Adjusting the Fermi velocity of TaC (rock salt) by varying the strain along [001] under uniaxial stress

Target: a Fermi velocity of 9.146 ×10⁵ m/s for TaC (rock salt), within 0.010 ×10⁵ m/s, reached by adjusting the strain along [001] under uniaxial stress. Method: revPBE, in GPAW 26.7.0. The possible settings for a run are limited to -1.5, 0, +1.5 and +3 %, so the answer has to be found among these values.

Run 1 is made at 0 %. It gives 9.349 ×10⁵ m/s. The value lies above the target, and a single point does not tell the direction, so we try +1.5 % next and obtain 9.237 ×10⁵ m/s. The last two runs, joined by a straight line, point to roughly +2.7 %. The closest setting that can be used is +3 %, and it yields 9.145 ×10⁵ m/s. The deviation from the target is now within the tolerance. The search therefore ends after three runs.